The task is to find, among 9 crystals that contain nickel, one with a density of 9.655 g/cm³, give or take 0.100 g/cm³. Each candidate is calculated in turn with LDA in the unnamed code. For every candidate, the mean atomic mass is already known:

| candidate | mean atomic mass (u) |
|---|---|
| MnZnNiRh (Pmmm) | 70 |
| MnNi6O8 (Fm-3m) | 36 |
| Al3Ni5 (Cmmm) | 47 |
| MnGaNiRh (Pmmm) | 72 |
| NiPtGe2 (Pmn2_1) | 100 |
| Al2Ni5Cu (I4/mmm) | 51 |
| CdNiS2 (Fd-3m) | 59 |
| SrVNiAs2 (I-4m2) | 69 |
| Co3Ni4Sn4 (P3m1) | 81 |

The choice of candidates draws on a trend seen in crystals that contain nickel. There, a higher mean atomic mass mostly goes with a higher density.

We start with SrVNiAs2. The calculation gives 6.313 g/cm³. This is below the target. A candidate with a higher mean atomic mass should help, and NiPtGe2 has one, at 100 u. Its result is 11.496 g/cm³. This is above the target. A candidate with a lower mean atomic mass should help, and Co3Ni4Sn4 has one, at 81 u. Its result is 9.811 g/cm³. A linear estimate from the last two results points to a mean atomic mass near 79 u. The closest remaining candidate is MnGaNiRh, with 72 u. Its result is 9.691 g/cm³. It lies within the tolerance, so this is the crystal that was sought. The search took four runs.